Setting the volume per atom of Hf3Ti3N4O6 (Cm) by biaxial strain in the (001) plane

The aim is to find the biaxial strain in the (001) plane at which Hf3Ti3N4O6 (Cm) has a volume per atom of 12.84 Å³ to within 0.03 Å³, using r2SCAN in VASP 6.6.1. Calculations can only be run at the following settings: -1.2, 0, +1.2 and +2.4 %.

At 0 % the result is 12.65 Å³. Because stretching a crystal usually gives it more volume, a result that is too low calls for a move towards +2.4 %. That run gives 13.07 Å³. Drawing a straight line through the last two results suggests about +1.1 %. The nearest setting we can use is +1.2 %, giving 12.85 Å³. This is close enough to 12.84 Å³, and the search ends after three runs.